The task is to find, among 10 crystals of space group Imm2 that contain nitrogen, one with a maximum zone-centre phonon frequency without LO shift of 535.05 cm⁻¹ ± 30.00 cm⁻¹. Candidates are calculated one after another with r2SCAN in VASP 6.6.1.

Earlier calculations give the mean nearest-neighbour distance for every candidate, as the following table shows.

```
candidate  mean nearest-neighbour distance (Å)
In3AsPN                                   2.41
P3N5                                      1.66
B3PN2                                     1.64
Ga3AsPN                                   2.21
GaIn2SbN2                                 2.16
AgNO2                                     1.51
GaIn2N3                                   2.02
KNO2                                      1.64
Al3AsPN                                   2.18
Al2InP2N                                  2.10
```

Earlier results for crystals of space group Imm2 that contain nitrogen show that those with a larger mean nearest-neighbour distance mostly have a lower maximum zone-centre phonon frequency without LO shift. This guides the choice of the next candidate.

AgNO2 is calculated first, and its maximum zone-centre phonon frequency without LO shift is 1320.76 cm⁻¹.

The value is too high. We move to a larger mean nearest-neighbour distance and take Al3AsPN (2.18 Å), which gives 534.91 cm⁻¹.

With this the search is complete. This crystal meets the target of 535.05 cm⁻¹ within the tolerance.